At which biaxial strain in the (001) plane does the volume per atom of Y2Fe5Ni5 (Amm2) come to 14.633 Å³, within 0.020 Å³? PBE calculations in VASP were used to find out. The calculations could be set up at 0, +1, +2 and +3 % and at no other settings.

The first run, at 0 %, gave 14.184 Å³. The last result was too low. The next setting, +2 %, was chosen on the side indicated by the fact that stretching a crystal usually gives it more volume. It gave 14.489 Å³.

The last two runs, joined by a straight line, indicated about +2.9 %. At +3 %, the closest available, the result was 14.645 Å³. The tolerance was met, and the search ended here.